Search over biaxial strain in its plane for a wanted minimum direct gap of W2SeS3 (single layer)

Runs with PBE in VASP 6.6.1 were made to find the biaxial strain in its plane at which W2SeS3 (single layer) had a minimum direct gap of 1.302 eV, within 0.020 eV. Calculations could be carried out only at 0, +1, +2 and +4 %.

A first calculation was made at 0 %. The result was 1.734 eV.

A value that was too high came from the first run, which had used the setting at the end of the range. The search therefore continued with +1 % on the only side left, and this run gave 1.614 eV.

A straight line through the last two runs reached the target at about +3.6 %. The nearest setting available was +4 %, which gave 1.302 eV.

The tolerance was met at this point, and the search ended.